Among 11 sheets that contain selenium, I looked for one with a minimum direct gap of 0.935 eV (within 0.050 eV), calculating the candidates one after another with PBE+D3(BJ) in the unnamed plane-wave code. For each candidate, the mean nearest-neighbour distance is known from previous calculations and is shown below.

```
candidate,form,mean nearest-neighbour distance (Å)
AgBiP2Se6,4 layers,2.337
Bi2Sb2Te5Se,3 layers,3.030
Bi2Sb4Te7Se2,2 layers,2.978
Ga3SeS2,3 layers,2.368
GaIn3Se3S,3 layers,2.542
SnSe2,2 layers,2.729
Hf3SeS5,single layer,2.553
Bi2Sb2Te3Se3,3 layers,2.920
Ga3InSe4,single layer,2.491
In6TeSe2S3,single layer,2.618
BiSbSe3,"parallel, Se over a deeper Se",2.862
```

Among sheets that contain selenium, earlier results indicate that a larger mean nearest-neighbour distance usually goes with a smaller minimum direct gap. That trend is used to guide the search.

1. Bi2Sb2Te5Se was calculated first and gives a minimum direct gap of 0.319 eV.
2. As the result lies below the target, the search continues with SnSe2, where the mean nearest-neighbour distance is smaller at 2.729 Å, and obtains 0.931 eV.

This is the crystal we were looking for, so the search stops here.